In this example we wanted to know at which biaxial strain in the (0001) plane the lattice thermal conductivity at 300 K of GaN (wurtzite) reached 197 W/(m K), within 4 W/(m K). We answered this with PBEsol calculations in Quantum ESPRESSO 7.5. We restricted ourselves to -0.75, 0, +0.75 and +1.5 %, because no calculations could be carried out at any other setting.

As a starting point we chose +1.5 %. The result was 190 W/(m K). We had started at one end of the range, and the result there was already too low. Because no setting lay further out on that side, the search could only continue in the other direction. The next run used 0 % and returned 228 W/(m K).

The runs at 0 % and +1.5 % bracketed the target. We picked +0.75 % between them and got 209 W/(m K). The search finished with no match. Between the neighbouring settings +0.75 % and +1.5 % the result passed through the target of 197 W/(m K), but neither run came within the tolerance. The closer of the two was +1.5 %, which gave 190 W/(m K). A straight line through both results reached the target at about +1.22 %.

To review the procedure, the table below shows every run in the order in which it was performed.

```
strain (%)	lattice thermal conductivity at 300 K (W/(m K))
1.5	190
0	228
0.75	209
```